**Finding the biaxial strain in the (001) plane at which BaSnO2 (P4mm) has the required minimum direct gap**

For BaSnO2 (P4mm), the biaxial strain in the (001) plane that gives a minimum direct gap of 1.57 eV, within 0.01 eV, is sought here with PBE in VASP 6.6.1. The accessible settings are limited to -2.25, -1.5, -0.75 and 0 %, and no intermediate values can be run.

The search starts at -0.75 %, which gives 1.51 eV. This is too low, and one run does not show which way to go, so a second run is made at 0 %. It gives 1.40 eV.

From a linear estimate through the last two runs, the target lies near -1.16 %. The run at -1.5 %, the closest available, gives 1.53 eV. Drawing a straight line through the last two results points to about -1.96 %. At -2.25 %, the nearest setting available, the result is 1.57 eV. This meets the target of 1.57 eV within the tolerance, and no further runs are needed after four runs.